The ionisation energy of ThSiO4 (I4_1/amd) as a function of the thickness of a film with (110) faces

Using HSE06 in VASP 6.6.1, we seek the thickness of a film with (110) faces for which the ionisation energy of ThSiO4 (I4_1/amd) comes to 8.098 eV, allowing a tolerance of 0.009 eV. All structures had previously been relaxed with r2SCAN, a different method from the one used for the properties. Only the settings 5, 7.6, 10.1 and 12.6 Å were available for the calculations, and any answer must be drawn from them.

Starting at 5 Å, the calculation returns 7.880 eV. With the first run at a limit of the range and its value too low, the search could move in one direction only. It turned next to 10.1 Å, and the result was 8.078 eV. The last step went the right way but not far enough, so the next run is at 12.6 Å, further on. It gives 8.100 eV. That is close enough to the target of 8.098 eV, and the search is complete after three runs.